Which of the crystals that contain molybdenum reaches a given formation energy

Which of 9 crystals that contain molybdenum has a formation energy of -0.532 eV/atom, within 0.050 eV/atom? We calculate the formation energy with PBEsol in VASP 6.6.1, one candidate after another.

For each candidate, the mean nearest-neighbour distance is already known from earlier calculations:

| candidate | mean nearest-neighbour distance (Å) |
|---|---|
| ZrHfMo2C4 (C2/m) | 2.204 |
| AgRu5WMo (Amm2) | 2.667 |
| Co7W3Mo3 (R3m) | 2.461 |
| Ba2FeMoO6 (P4/mmm) | 2.110 |
| MoSe3O12 (P4mm) | 1.707 |
| WMo2Si5Ge (Cm) | 2.596 |
| Mo6O (P-31m) | 2.115 |
| Ti2MoCN2 (P3m1) | 2.102 |
| Mo2AlC (P6_3/mmc) | 2.269 |

Among crystals that contain molybdenum, a larger mean nearest-neighbour distance mostly goes with a higher formation energy, according to earlier results. The search uses this to pick the next candidate.

Our first calculation, for Co7W3Mo3, gives a formation energy of -0.075 eV/atom. The result is too high. A smaller mean nearest-neighbour distance points to ZrHfMo2C4, with 2.204 Å, and the calculation gives -0.520 eV/atom. The result matches the target within the tolerance, which identifies this crystal as the one sought.